## Tuning the volume per atom of TiMoTe2Se2 (Pm) by adjusting the pressure

Calculations with PBE+D3(BJ), run in VASP, are used to find the pressure that brings the volume per atom of TiMoTe2Se2 (Pm) to 22.183 Å³, allowing 0.040 Å³ either way. The calculations can only be run at a fixed set of settings, however: 0, 0.5, 1 and 1.5 GPa.

We begin at 0 GPa, which yields 22.432 Å³. Because pressure lowers the volume per atom, a value that is too high points towards 1 GPa. Running that setting yields 21.941 Å³.

Drawing a straight line through the two most recent results puts the target near 0.51 GPa. We run at 0.5 GPa, the closest setting on offer, and get 22.172 Å³. That lies within the tolerance, and no further runs are needed.